To find which of 13 crystals of three elements reaches an effective electron mass of 0.433 mₑ within 0.020 mₑ, calculations with PBE in GPAW are made candidate by candidate. Values of the minimum direct gap for all candidates are available from earlier calculations and appear below.

| candidate | structure | minimum direct gap (eV) |
|---|---|---|
| SnSiO4 | P6_3 | 3.039 |
| HfGe3F10 | Pmmm | 3.069 |
| K2PtI6 | Fm-3m | 0.389 |
| YAlN2 | P4/mmm | 0.341 |
| BaSeS | Cc | 1.125 |
| Rb2BrCl | P4mm | 4.170 |
| Sc3BiO6 | R3 | 3.076 |
| AgSbS2 | R3m | 1.040 |
| Cs2HF | R-3m | 3.448 |
| Rb4SnS4 | P-43m | 1.926 |
| GePb2O6 | C222 | 0.764 |
| CsPt2Se3 | R-3m | 1.025 |
| MgCdTe2 | P-4m2 | 1.406 |

Earlier results for crystals of three elements show that those with a larger minimum direct gap mostly have a larger effective electron mass, which guides the choice among these candidates.

1. Calculated first, Cs2HF gives 0.548 mₑ.
2. Too high a result calls for a smaller minimum direct gap, and SnSiO4, with 3.039 eV, gives 0.581 mₑ.
3. Against expectation, SnSiO4 led away from the target, so factors besides the minimum direct gap matter. The search continues nonetheless. Next, because the value is too high, comes Rb4SnS4, whose minimum direct gap of 1.926 eV is smaller. Its result is 0.423 mₑ.

The target of 0.433 mₑ is met by Rb4SnS4, which gives 0.423 mₑ.